# Dependence of the volume per atom of AlGaIn2As4 (Pmm2) on biaxial strain in the (100) plane

Calculations with PBEsol in GPAW were used to establish at which biaxial strain in the (100) plane the volume per atom of AlGaIn2As4 (Pmm2) comes to 25.125 Å³, with a tolerance of 0.040 Å³. Of all conceivable settings, runs are possible only at -2.4, -1.6, -0.8 and 0 %.

The search was started at -2.4 %, where a value of 24.620 Å³ was obtained. It is known that stretching a crystal usually gives it more volume. Because the current value is too low, -1.6 % was chosen next, and it yielded 24.864 Å³. Joining the last two results by a straight line puts the target at roughly -0.74 %. At -0.8 %, the nearest available setting, the result was 25.120 Å³. The required value of 25.125 Å³ is reproduced within the tolerance. No further settings were tried.